**Searching over the strain along [100] under uniaxial stress to reach a target uniaxial stress for CoIr3Ru2 (Amm2)**

Our goal was a uniaxial stress of -7.883 GPa, within 1.000 GPa, for CoIr3Ru2 (Amm2). The question was which strain along [100] under uniaxial stress gave this, and we found out by calculation with PBEsol in VASP 6.6.1. We restricted ourselves to -2, -1, +1 and +2 %, because no calculations could be carried out at any other setting.

At -2 %, the first calculation gave -11.291 GPa. We were too low at this stage. Since more stretching needs more tensile stress, we moved to +1 %, on the side that should correct this. That run gave 5.320 GPa. The last two runs defined a straight line, which met the target at about -1.4 %. We chose -1 % as the nearest setting, and it gave -5.559 GPa. The results for -2 % and -1 % lay on either side of the target of -7.883 GPa, but each was outside the tolerance. Because -2 % and -1 % were adjacent settings, the search stopped here. The nearest result came from -1 %, at -5.559 GPa. Interpolating linearly, we found that the target would be met at about -1.4 %.